Using GPAW with PBE, I went through 13 crystals of space group P4/nmm one at a time to find one with an elastic constant C11 of 62.0 GPa, within 10.0 GPa. Earlier calculations give the mean nearest-neighbour distance of every candidate, listed below.

```
candidate  mean nearest-neighbour distance (Å)
MoSiAs                                   2.574
CsLiCl2                                  2.708
LiBeP                                    2.351
CsLiBr2                                  2.873
ZrSiS                                    2.611
MnWAs                                    2.485
BeInP                                    2.496
WO3                                      1.830
LiScCoH5                                 1.723
NaLiTe                                   2.932
NaAgTe                                   3.027
WMoSi4                                   2.608
CsLiBrCl                                 2.725
```

Earlier results for crystals of space group P4/nmm show that those with a larger mean nearest-neighbour distance mostly have a lower elastic constant C11. That guides which candidate to try.

Starting with MoSiAs, the calculated elastic constant C11 is 233.4 GPa.

Too high. Going to a larger mean nearest-neighbour distance, I picked NaAgTe (3.027 Å), which gives 56.4 GPa.

So this crystal is the one, and no further candidates need checking.